## Which of the crystals that contain molybdenum has the required formation energy?

The task is to find, among 11 crystals that contain molybdenum, a crystal whose formation energy is -0.3267 eV/atom within 0.0400 eV/atom. Each candidate is calculated in turn with rev-vdW-DF2, using VASP 6.6.1.

The following table lists the mean nearest-neighbour distance of the candidates, as found in earlier calculations.

```
candidate,structure,mean nearest-neighbour distance (Å)
MoS2,P6_3/mmc,2.409
WMoTe4,Cm,2.733
HfMoTe2Se2,P-6m2,2.710
W3MoTe2Se2S4,Pm,2.491
VW2MoS8,Imm2,2.388
MoTeO6,P2_1/m,1.837
NbMoTe4,P-6m2,2.768
W3Mo,P2/m,2.737
WMoBi2Br2,P-6m2,2.791
ZrMo2SnS8,P2,2.441
CuMoP2S6,C2,2.131
```

For crystals that contain molybdenum, earlier results indicate that the formation energy is mostly higher where the mean nearest-neighbour distance is larger. We let this steer the search.

We begin with ZrMo2SnS8, and its formation energy is found to be -0.8351 eV/atom. Too low, so a larger mean nearest-neighbour distance is wanted. We take NbMoTe4 (2.768 Å), which yields -0.3392 eV/atom. So this is the crystal we were seeking, and no further candidates need be examined.